Tuning the minimum direct gap of WMoTeSe3 (P3m1) by biaxial strain in the (0001) plane

Question: at which biaxial strain in the (0001) plane does the minimum direct gap of WMoTeSe3 (P3m1) come to 1.34 eV, within 0.01 eV? I answer it with HSE06@PBE calculations in GPAW 26.7.0. Structural relaxation was done separately, with rev-vdW-DF2. I have no settings other than -0.8, 0, +0.8 and +1.6 % to work with.

The first run, at 0 %, gives 1.53 eV. The value is too high, and one run gives no direction. Second run at +0.8 %: 1.43 eV.

From a straight line through the last two runs: about +1.52 %. Next run at +1.6 %, the closest I can use. Result: 1.34 eV. That is within the tolerance, so I stop here.

The runs described above, in the order they were made:

```
strain (%)  minimum direct gap (eV)
0                              1.53
0.8                            1.43
1.6                            1.34
```